**Finding the biaxial strain in the (11-20) plane that gives NbN (NiAs type) a chosen density**

We want to know at which biaxial strain in the (11-20) plane the density of NbN (NiAs type) comes to 8.437 g/cm³, allowing a deviation of 0.009 g/cm³. Calculations with HSE06 in the unnamed plane-wave code give the answer. The set of allowed settings is limited to -0.5, 0, +0.5 and +1 %.

We start at 0 %. This gives 8.494 g/cm³. We know that stretching a crystal usually lowers its density. With the current value too high, this points to +0.5 % as the next setting, which gives 8.435 g/cm³. This meets the tolerance, and the search finishes.